Among 11 crystals that contain aluminium, a crystal is sought whose effective electron mass is 0.71 mₑ ± 0.02 mₑ. Candidates are calculated one by one with r2SCAN+D3(BJ) in the unnamed code. Values of minimum direct gap for the candidates, from earlier calculations:

| candidate | structure | minimum direct gap (eV) |
|---|---|---|
| AlGaIn4P6 | Cm | 1.50 |
| AlGaInAs3 | Imm2 | 1.06 |
| YSc2AlN4 | I4/mmm | 0.75 |
| AlGa2In3P6 | P31m | 1.48 |
| AlB3N4 | Imm2 | 3.36 |
| AlInCu2Se4 | P-3m1 | 1.14 |
| LaYAl2O6 | I-42m | 4.18 |
| AlGa2In3Sb6 | C2 | 0.42 |
| AlBPN | P-6m2 | 0.98 |
| Al4Se3S | P3m1 | 2.72 |
| Al2Cd2Se5 | P-3m1 | 1.08 |

Rule from earlier results, limited to crystals that contain aluminium: a larger minimum direct gap mostly goes with a larger effective electron mass. This rule guides the choice.

The first candidate is AlInCu2Se4, with an effective electron mass of 0.31 mₑ. The value is below the target, which calls for a larger minimum direct gap. AlB3N4, at 3.36 eV, gives 0.71 mₑ. With this result the crystal matches the target of 0.71 mₑ within the tolerance, and the search stops.